Selection from crystals of space group R3m for a given volume per atom

Search among 13 crystals of space group R3m for a volume per atom of 12.0 Å³ within 0.7 Å³, calculating one candidate at a time with PET-OMat-S in UPET.

Each candidate with its known mean atomic mass:

| candidate | mean atomic mass (u) |
|---|---|
| Ti2Pt2SiGe | 97.8 |
| Cu5TeSe2S2 | 66.7 |
| Si3Sn5 | 84.7 |
| GeC4 | 24.1 |
| TiNbAsC | 56.9 |
| VSi4C5 | 22.3 |
| SiGe3PbC5 | 51.3 |
| AlSbAsP | 63.7 |
| ScTaPd2Sn2 | 112.7 |
| CrCd2Pt2Ru | 128.0 |
| Y3AlInN5 | 47.9 |
| HfTi4CN4 | 43.8 |
| ScB4P5 | 24.3 |

The choice is guided by earlier results for crystals of space group R3m: where the mean atomic mass is higher, the volume per atom is mostly larger.

Run 1 is GeC4, with volume per atom at 8.2 Å³. The value lies below the target, and a candidate with a higher mean atomic mass is taken: HfTi4CN4 (43.8 u), which gives 10.2 Å³. By a straight line through the last two points, the target lies near 61.5 u in mean atomic mass. AlSbAsP (63.7 u) is nearest and gives 27.5 Å³. The last two results, joined by a straight line, reach the target at a mean atomic mass of approximately 45.9 u. The next candidate is therefore Y3AlInN5 (47.9 u), giving 13.1 Å³. The search stops here. Judging by the results so far and the rule that guided the search, the wanted crystal has a mean atomic mass between 43.8 u and 47.9 u. None of the candidates not yet tried is in that range. The closest so far is Y3AlInN5, with 13.1 Å³.